Among 11 films with (001) faces, one with an ionisation energy of 4.975 eV, within 0.100 eV, was sought by calculating candidates in sequence with VASP 6.6.1 and LDA. I took the structures from an earlier relaxation with PBEsol.

Earlier calculations provide the following values of the band gap for the candidates.

\begin{tabular}{lrrr}
\hline
candidate & crystal structure & film & band gap (eV) \\
\hline
Al2O3(001) & C2/m & 10.9 Å & 2.7 \\
NaVO3(001) & C2/c & 11.1 Å & 2.9 \\
Si(001) & diamond & 14.9 Å, H-capped & 0.9 \\
TiO2(001) & I4\_1/amd & 9.6 Å & 1.4 \\
Na3AsS4(001) & I-43m & 17.5 Å & 1.5 \\
HfTiO4(001) & P2\_1 & 15.1 Å & 2.5 \\
ZrSeO(001) & P2\_13 & 11.6 Å & 1.4 \\
LiAlO2(001) & P4\_12\_12 & 4.7 Å & 3.5 \\
ZrSiO4(001) & I4\_1/a & 10.5 Å & 4.1 \\
MgTa2O6(001) & P4\_2/mnm & 4.6 Å & 1.5 \\
SiGe(001) & Pmma & 5.5 Å, H-capped & 1.8 \\
\hline
\end{tabular}

Earlier results show a tendency among films with (001) faces: a larger band gap mostly goes with a higher ionisation energy. This served as a guide for the choice. I began with MgTa2O6(001), which gave 7.704 eV. To bring the value down, I chose Si(001), whose band gap is smaller at 0.9 eV. Its result was 5.006 eV. That places the crystal within the tolerance, and the search among the candidates ended there.